For MoSe2 (single layer), the biaxial strain in its plane is to be found at which the band gap equals 1.294 eV to within 0.009 eV. The question is answered by calculations with RPBE, using SIESTA. No settings other than -1, -0.5, 0, +0.5 and +1 % were considered in the calculations.

The search is started at -1 %, where 1.433 eV is obtained.

The extreme setting used first gave too high a value. Consequently, only the settings on one side were left to be tried, and the run with 0 % followed, yielding 1.343 eV.

By a linear estimate from the last two runs, the target lies at about +0.54 %. The run is made at the nearest available setting, +0.5 %, and gives 1.300 eV.

This value lies within the tolerance, so the search was concluded after three runs.